This brief looks for the share of Ge replaced by Si at which Ge2AsP (single layer) has a band gap of 2.758 eV, to within 0.010 eV. The calculations use PBE0@PBE and are run with GPAW. Structural relaxation was done beforehand, with PBE. For reference, the available settings are 0, 16.7, 50, 83.3 and 100 %, and no others.

The first run, at 100 %, gives 3.103 eV.

A value above the target at the outermost setting leaves settings on one side only. The next, 83.3 %, yields 3.048 eV.

Continuing in the same direction, the next run is at 50 %, with a result of 2.920 eV.

The target is still ahead in the same direction. A run at 0 % gives 2.765 eV.

The result meets the target within the tolerance, which ends the search after four runs.

For reference, the runs above are collected below in the order they were made.

```
share replaced (%)  band gap (eV)
100                         3.103
83.3                        3.048
50                          2.920
0                           2.765
```